# Finding the strain along [100] under uniaxial stress at which Fe2Ni9Pt (P4/mmm) has a given volume per atom

Exercise: at which strain along [100] under uniaxial stress does the volume per atom of Fe2Ni9Pt (P4/mmm) reach 11.539 Å³, within 0.006 Å³? We answer this with calculations using PBE in VASP. The runs can be done at -2, -1, 0, +1 and +2 %. No other settings are possible.

The first setting is 0 %. The value there is 11.475 Å³. We have a value that is too low. It is known that stretching a crystal usually gives it more volume. This points to +1 % as the next setting. That run gives 11.507 Å³. Draw a straight line through the last two results. It meets the target near +2.0 %. We run at +2 %, the closest setting. The result is 11.542 Å³. This meets the target of 11.539 Å³ within the tolerance. The search took three runs.